We search 11 crystals of space group R3m that contain phosphorus for one with a formation energy of -0.494 eV/atom, within 0.020 eV/atom. Each candidate is calculated in turn with AM05 in SIESTA.

Below, each candidate is shown with its mean atomic mass, which is known beforehand.

| candidate | mean atomic mass (u) |
|---|---|
| Al5AsP4 | 33 |
| AlGa4As2P3 | 55 |
| Al2GaInP4 | 45 |
| Al2Ga3As2P3 | 51 |
| K4HgAsP | 66 |
| In2SbP | 96 |
| In5AsP4 | 77 |
| Ga4SbAs2P3 | 64 |
| ZnSiBiP | 83 |
| Ga5AsP4 | 55 |
| FePO3 | 27 |

Earlier work on crystals of space group R3m that contain phosphorus shows that their formation energies mostly grow with their mean atomic masses, so the mean atomic mass of a candidate is a fair guide to its formation energy.

Our first choice is AlGa4As2P3, with a result of -0.395 eV/atom. Since the value is too high, we move to Al2Ga3As2P3, which has a lower mean atomic mass (51 u). The result is -0.409 eV/atom. Too high, so we pick a lower mean atomic mass. For Al2GaInP4, with 45 u, we get -0.396 eV/atom. With Al2GaInP4, we moved away from the target, which the rule of thumb did not predict. The mean atomic mass alone does not decide the outcome. The search continues. We need a lower value, so we choose Al5AsP4 with its lower mean atomic mass of 33 u. It gives -0.502 eV/atom. The search ends here, since this crystal is the one sought.